At which biaxial strain in the (0001) plane does the mean nearest-neighbour distance of GeBiSb3Te7 (P3m1) reach 3.005 Å, within 0.002 Å? We answer this with a series of rev-vdW-DF2 calculations in VASP 6.6.1. Runs were possible at -3.6, -2.4, -1.2 and 0 % and at no other settings, which limits the question to these points.

At 0 %, the initial run gives 3.043 Å. The value so far was too high. Because stretching a crystal usually moves its atoms apart, the next run used -1.2 %, which gave 3.031 Å. From the last two runs, a linear estimate puts the target at roughly -3.8 %. At -3.6 %, the closest setting available, the result is 3.006 Å. The value is therefore acceptable, and the search concludes after three runs in total.